For 14 films that contain sulfur, the question is which one has an electron affinity of 4.481 eV, give or take 0.090 eV. The electron affinity of each candidate is calculated in turn with HSE06 in the unnamed code. The geometries come from an earlier relaxation with r2SCAN.

For each candidate, the band gap is already known from earlier calculations:

```
candidate	crystal structure	film	band gap (eV)
Cu2GeTeS2(100)	Imm2	7.8 Å	1.16
Ga4CdBi4S(010)	R3m	6.6 Å	0.69
CsCrS2(11-20)	R-3m	7.3 Å	1.55
Zn3Hg2SeS4(11-20)	R3m	4.0 Å	2.87
HgGeS(11-20)	P3m1	5.3 Å	1.69
ZnHg2TeS2(100)	Imm2	8.6 Å	2.03
In3BiS6(010)	P2_1/m	5.8 Å	1.49
CuSiAsS(11-20)	R3m	3.8 Å	1.99
KYS2(11-20)	R-3m	8.1 Å	3.50
In4CdSb4S(11-20)	R3m	4.5 Å	1.78
Ag2S3(100)	Fdd2	12.0 Å	1.95
InBiS2(010)	P2_1/m	11.1 Å	0.90
Cu2GeS3(010)	Imm2	22.1 Å	0.69
BaTiAg2S4(010)	I222	10.5 Å	1.75
```

The choice of candidates follows a pattern seen in earlier results for films that contain sulfur: a larger band gap mostly comes with a smaller electron affinity. The first candidate is ZnHg2TeS2(100), and its electron affinity comes out as 4.043 eV. Too low. The search turns to HgGeS(11-20), whose band gap of 1.69 eV is smaller, and finds 4.013 eV. Contrary to the rule of thumb, HgGeS(11-20) took the value further from the target. Clearly band gap does not decide everything, and the search continues. Since the value is below the target, a candidate with a smaller band gap is chosen: Cu2GeTeS2(100), at 1.16 eV. Its result is 4.436 eV. This is the crystal that was looked for, so the search ends here.